The aim is to find, among 12 crystals of space group P-3m1, one with a maximum zone-centre phonon frequency without LO shift of 162 cm⁻¹ (tolerance 20 cm⁻¹). Each candidate is calculated in turn with PET-OMat-S in UPET 0.3.1. Known values of the mean atomic mass for the candidates:

```
candidate   mean atomic mass (u)
Au3Pd4Sn2                 139.33
Zr2InSe3                   89.03
CrAuSe2                   101.73
CuPtSn2                   124.01
NbAlWC                     78.93
BaSrIn4Sb4                117.13
SrMg2SnH8                  21.92
Zr2TaN3                    67.57
Hf2TaC3                    95.66
ZrHfNbN3                   67.44
Lu2MgC2                    79.65
CdPb2Te2Se                143.50
```

Following earlier results for crystals of space group P-3m1, in which a higher mean atomic mass mostly came with a lower maximum zone-centre phonon frequency without LO shift, the choice is made accordingly. The search begins with SrMg2SnH8, at 1455 cm⁻¹. Since the value is too high, we pick CdPb2Te2Se with its higher mean atomic mass (143.50 u) and obtain 129 cm⁻¹. A linear estimate from the last two results points to a mean atomic mass near 140.47 u, so we take Au3Pd4Sn2 (139.33 u), the nearest remaining, and get 171 cm⁻¹. This lies close enough to the target of 162 cm⁻¹, which makes this crystal the answer.